This page records a search among 12 crystals of three elements for a mean nearest-neighbour distance of 2.2530 Å, within 0.0300 Å. Each candidate is calculated in turn with BLYP+D3(BJ) in SIESTA 5.4.2.

The candidates are listed with their known mean atomic mass.

| candidate | structure | mean atomic mass (u) |
|---|---|---|
| In3SbAs2 | Cmc2_1 | 102.68 |
| CuSiO3 | R3c | 27.93 |
| In3As2P | Cmc2_1 | 87.55 |
| Ag3PS4 | I-42m | 60.35 |
| Ga4Se3S | R3m | 68.48 |
| Ga2SeS | P6_3mc | 62.62 |
| ZnSiO3 | R3c | 28.29 |
| SrSnO3 | cubic perovskite | 50.87 |
| AlGa5N6 | Cm | 38.30 |
| SrCaH4 | Pmc2_1 | 21.96 |
| MgHg4Se5 | I-4m2 | 122.15 |
| BeSnAs2 | R3m | 69.39 |

For crystals of three elements, earlier results indicate that the mean nearest-neighbour distance is mostly larger when the mean atomic mass is higher. This trend was applied when selecting candidates.

In3As2P is calculated first, and its mean nearest-neighbour distance comes out as 2.6069 Å. Too high a value is found, so the search moves to a lower mean atomic mass. For Ag3PS4, with 60.35 u, 2.2635 Å is obtained. With this, the sought crystal is found, and no further candidates were calculated.